Problem: find a crystal among 11 crystals of three elements with a minimum direct gap of 0.87 eV, within 0.20 eV. Method: calculate the minimum direct gap with RS-DDH in VASP, candidate by candidate. The structures used here come from an earlier relaxation with r2SCAN.

Below, each candidate is listed with its mean atomic mass, which is known beforehand.

| candidate | mean atomic mass (u) |
|---|---|
| SrTiO3 (cubic perovskite) | 36.70 |
| Cd3TeS2 (I-4m2) | 88.16 |
| NbRhPb (half-Heusler) | 134.34 |
| LaTaO4 (Cmc2_1) | 63.98 |
| PbZrO3 (cubic perovskite) | 69.28 |
| SnPbO3 (cubic perovskite) | 74.78 |
| YTaO4 (Cmc2_1) | 55.64 |
| InAlSb2 (Pmn2_1) | 96.33 |
| Ba3PdO4 (I4/mmm) | 72.80 |
| NbRhGe (half-Heusler) | 89.48 |
| AlInP2 (Pmn2_1) | 50.94 |

Earlier results for crystals of three elements show that those with a higher mean atomic mass mostly have a smaller minimum direct gap. This guides the choice.

The search starts with YTaO4, which gives 5.95 eV.

To bring the value down, we pick a crystal whose mean atomic mass is higher: InAlSb2, at 96.33 u. The result is 0.95 eV.

The search is therefore complete after two runs, and this crystal is the answer.